### Finding the pressure that gives SnO2 (rutile) a chosen volume per atom

At which pressure does the volume per atom of SnO2 (rutile) reach 11.883 Å³, within 0.040 Å³? We answer this with PBE calculations in VASP 6.6.1. Our calculations admit no settings other than 0, 4, 8 and 12 GPa.

We start the search at 0 GPa, which gives 12.616 Å³. So far the value is too high. Given that pressure lowers the volume per atom, the search turns to 8 GPa, where the calculation yields 12.090 Å³.

A straight line through the last two runs reaches the target at about 11.1 GPa. The nearest available setting is 12 GPa, and it gives 11.870 Å³. This lies within the tolerance, and the search ends after three runs.

The runs discussed so far are summarised in the following table, in chronological order.

| pressure (GPa) | volume per atom (Å³) |
|---|---|
| 0 | 12.616 |
| 8 | 12.090 |
| 12 | 11.870 |